Objective: find the share of Rh replaced by Fe at which the lattice parameter a of Rh (fcc) reaches 3.801 Å within 0.001 Å. Each run is an r2SCAN calculation in VASP. Runs are available only at the following settings: 0, 3.7, 6.25 and 12.5 %.

The first run is made at 12.5 % and gives 3.796 Å. The initial run, at the outermost available setting, gave a value that is too low. One side of the range is left. 6.25 % is tried next and yields 3.798 Å.

Moving further in the same direction, to 3.7 %, gives 3.801 Å. This meets the target within the tolerance, which concludes the search.